Candidates among crystals with the Heusler structure for a chosen maximum zone-centre phonon frequency without LO shift

The search covers 12 crystals with the Heusler structure, and ends when a candidate with a maximum zone-centre phonon frequency without LO shift of 61.4 cm⁻¹, within 9.0 cm⁻¹, is found. Each PBE calculation is done in GPAW 26.7.0. Each candidate's volume per atom is already known from earlier work and is given in the table below.

```
candidate  volume per atom (Å³)
LiAg2Sb                    19.4
Ta2CoMo                    15.7
AlNi2Ge                    12.4
AlRu2Mo                    14.3
Al2CoAg                    14.0
Cu2AgSn                    16.3
Al2CoCu                    12.5
AgAuHg2                    20.3
AlNi2Mo                    12.9
LiGa2Ir                    14.2
AgAuPb2                    24.4
LiGa2Ag                    16.7
```

Among crystals with the Heusler structure, a larger volume per atom has mostly gone with a lower maximum zone-centre phonon frequency without LO shift in earlier results. The search uses this to pick the next candidate.

AlNi2Mo is tried first and gives 296.3 cm⁻¹.

The value is above the target. The next candidate has a larger volume per atom: AgAuPb2, at 24.4 Å³, which gives 67.3 cm⁻¹.

This is the crystal being sought, so the search ends here.